Which of 16 crystals of four elements had a mean nearest-neighbour distance of 1.7648 Å, to within 0.0400 Å, was determined by calculating one candidate at a time with PET-OMat-S+D3(BJ) in UPET.

For all candidates, the mean atomic mass had been known in advance:

\begin{tabular}{lr}
\hline
candidate & mean atomic mass (u) \\
\hline
Sc5AlGaN7 (Cm) & 30.0 \\
GaIn2SbAs2 (Imm2) & 95.2 \\
Zr2BrN2Cl (R3m) & 54.3 \\
Sc2AlIn2N5 (R3m) & 41.7 \\
BaLaBiCl8 (C2) & 69.9 \\
ScAl2GaP4 (Pm) & 36.6 \\
In4TeSe2S (R3m) & 97.1 \\
Zr2HfSe2S4 (Cm) & 71.9 \\
AlInBiAs (R3m) & 106.4 \\
Ag2BiAsS4 (C2/m) & 78.5 \\
Zr2HfTiO8 (P-42m) & 44.7 \\
CsPbBr2Cl (P4/mmm) & 107.1 \\
Cs2ScTlCl6 (Fm-3m) & 72.8 \\
LiGeBO4 (I-4) & 22.1 \\
Ga2B3PN4 (Imm2) & 25.9 \\
Al2In4As3P3 (Cm) & 69.2 \\
\hline
\end{tabular}

Among crystals of four elements, a higher mean atomic mass had mostly gone with a larger mean nearest-neighbour distance in earlier results, and the candidates were chosen accordingly.

First, Zr2HfSe2S4 was calculated, giving 2.5704 Å. Since the value was above the target, the search moved to a lower mean atomic mass with LiGeBO4, at 22.1 u, which gave 1.5941 Å. From the last two results, a straight line gave a mean atomic mass of roughly 30.8 u for the target. Sc5AlGaN7, with 30.0 u, was nearest among those left and gave 2.1568 Å. Following a straight line through the two latest results, the target lay at a mean atomic mass of about 24.5 u. Ga2B3PN4, at 25.9 u, was the nearest of those left and gave 1.7606 Å. With this result, the crystal that had been sought was found after four runs.